We search 10 crystals of space group P6_3/mmc that contain oxygen for a crystal whose band gap is 0.620 eV to within 0.100 eV. Each candidate is calculated separately with WC, using FLEUR. Before these calculations, all structures were relaxed with a different method, PBE. The following table lists the candidates together with their known mean atomic mass.

```
candidate,mean atomic mass (u)
InBiO2,89
ScGaO3,33
GaAuO2,75
GaBiO3,65
NdO,80
LuGaO3,59
GaInO3,47
LaAlO3,43
HgBiO2,110
AlAuO2,64
```

The choice is guided by earlier results for crystals of space group P6_3/mmc that contain oxygen, in which a higher mean atomic mass mostly goes with a smaller band gap.

First, GaInO3 is calculated, with a result of 1.203 eV. This is too high, so we move to a crystal with a higher mean atomic mass: LuGaO3, with 59 u. It gives 2.162 eV. This goes against the rule: LuGaO3 is further from the target, not closer. The mean atomic mass evidently does not decide everything, and the search goes on. Because the last result is too high, the next choice is InBiO2, a crystal with a higher mean atomic mass (89 u). It gives 0.000 eV. A linear estimate from the last two results places the target near a mean atomic mass of 80 u. The nearest remaining candidate is NdO (80 u), which yields 0.000 eV. The result is too low. Going to a lower mean atomic mass leads us to AlAuO2 (mean atomic mass 64 u), with a result of 0.591 eV. With this result inside the tolerance, the search stops here, after five runs.